# Finding a crystal of the desired minimum direct gap among crystals that contain carbon

The question was which of 11 crystals that contain carbon had a minimum direct gap of 1.2 eV, within 0.1 eV. The minimum direct gap was calculated with PBEsol in ABINIT 10.8.3, one candidate at a time. Before these calculations, the structures had been relaxed with a different method, PBE. Before the search, the mean atomic mass of every candidate was available. These values are listed in the table that follows.

| candidate | structure | mean atomic mass (u) |
|---|---|---|
| TiSiC2 | P3m1 | 25 |
| SiC | zinc blende | 20 |
| Li4SiCO6 | C2 | 14 |
| Ag4SiCO6 | C2 | 47 |
| SnCO4 | I-4 | 32 |
| SiC | wurtzite | 20 |
| CO2 | P6_322 | 15 |
| SiC | R3m | 20 |
| Si4GeC5 | Cm | 25 |
| Al4C3 | R-3m | 21 |
| Al2CO | P-6m2 | 20 |

Earlier results for crystals that contain carbon had shown that those with a higher mean atomic mass mostly had a smaller minimum direct gap, and this guided the choice. A first calculation, for Al4C3, gave a minimum direct gap of 1.9 eV. Too high a value led to TiSiC2, whose mean atomic mass of 25 u was higher. The calculation gave 1.3 eV. This crystal was therefore the one sought, and the search ended after two runs.